The task is to find, among 11 crystals of two elements, a crystal with a formation energy of -3.000 eV/atom, within 0.100 eV/atom. We calculate the formation energy for one candidate after another, with PBE+D3(BJ) in the unnamed plane-wave code.

We already know the mean atomic mass of each crystal, and the table gives these values.

| candidate | structure | mean atomic mass (u) |
|---|---|---|
| SbO2 | C2/c | 51.25 |
| TiCo | CsCl type | 53.40 |
| SrO | zinc blende | 51.81 |
| RhAl | CsCl type | 64.95 |
| CsH | rock salt | 66.96 |
| CaO | CsCl type | 28.04 |
| CoGe | C2/m | 65.78 |
| NaCl | zinc blende | 29.22 |
| PbSe | zinc blende | 143.09 |
| BaO | CsCl type | 76.66 |
| LiF | zinc blende | 12.97 |

To choose among the candidates, we use a trend seen in earlier results for crystals of two elements: those with a higher mean atomic mass mostly show a higher formation energy.

1. We begin with TiCo, which gives -0.418 eV/atom.
2. This is too high, so we turn to a crystal with a lower mean atomic mass: LiF, whose mean atomic mass is 12.97 u. It gives -2.994 eV/atom.

Since this falls within the tolerance, this crystal is the answer, found after two runs.